# Matching a target shear modulus within crystals of space group P6/mmm

Using PET-OMAD-S in UPET, candidates among 9 crystals of space group P6/mmm are calculated one by one until one has a shear modulus within 8.0 GPa of 33.2 GPa.

Earlier calculations give the following values of formation energy for the candidates.

```
candidate,formation energy (eV/atom)
ScH2Cl,-1.04
TaMo2B6,-0.46
CaPt5,-0.49
LaZn3Si2,-0.21
TaB2,-0.72
NbB2,-0.78
VB2,-0.80
MgTi3B8,-0.86
TiB2,-1.13
```

To choose the next candidate, use the trend seen earlier for crystals of space group P6/mmm: those with a higher formation energy mostly have a lower shear modulus.

The first candidate is CaPt5, with a shear modulus of 85.1 GPa. Too high. Next is LaZn3Si2, chosen for its higher formation energy of -0.21 eV/atom, and it gives 26.9 GPa. That matches the target of 33.2 GPa, and the search stops after two runs.